We seek the strain along [110] under uniaxial stress at which HfO2 (P4_2/nmc) has a maximum zone-centre phonon frequency without LO shift of 661.4 cm⁻¹ (tolerance 1.0 cm⁻¹). The maximum zone-centre phonon frequency without LO shift is calculated with r2SCAN, using the unnamed code. Restrict the search to -1, 0, +1 and +2 %, since these are the only settings at which runs can be carried out.

A first calculation at 0 % yields 675.8 cm⁻¹. Too high, but the direction cannot be judged from one point. A second run at +1 % gives 668.2 cm⁻¹. Linearly, the target would lie at about +1.9 %. The closest setting available is +2 %. It gives 661.1 cm⁻¹. This falls within the tolerance, which ends the search.

For reference, all of the runs are set out below in the order in which they were made.

```
strain (%)  max. phonon at Γ, no LO shift (cm⁻¹)
0                                          675.8
1                                          668.2
2                                          661.1
```